### Searching over number of layers for a target mean nearest-neighbour distance in As (R-3m)

At which number of layers does the mean nearest-neighbour distance of As (R-3m) come to 2.499 Å, within 0.001 Å? I answered this with PET-OMat-S+D3(BJ) calculations in UPET 0.3.1. Runs can be done at 1, 2, 3 and 4 layers and at no other setting.

I began with a run at 3 layers and got 2.521 Å.
The value is too high, and one run alone does not show the direction. A second run at 1 layer gave 2.499 Å.
Since this lies within the tolerance, no further runs were needed. The search took two runs in total.